# The pressure at which Al3InAs4 (P-43m) reaches a set refractive index

At which pressure does the refractive index of Al3InAs4 (P-43m) come to 3.266, within 0.005? The search answers this with PBEsol calculations in VASP. Calculations are available only at 0, 1.5, 3 and 6 GPa.

A first calculation at 6 GPa yields 3.173. The first run used an extreme setting. Its value was too low. Only settings on one side remain. The next run uses 3 GPa. It gives 3.208. The last step went the right way but not far enough. The next run is at 1.5 GPa, further on. It gives 3.232. By a straight line through the last two results, the target lies at about -0.6 GPa. Of the available settings, 0 GPa is nearest. It yields 3.265. This value is close enough to the target. The search is complete.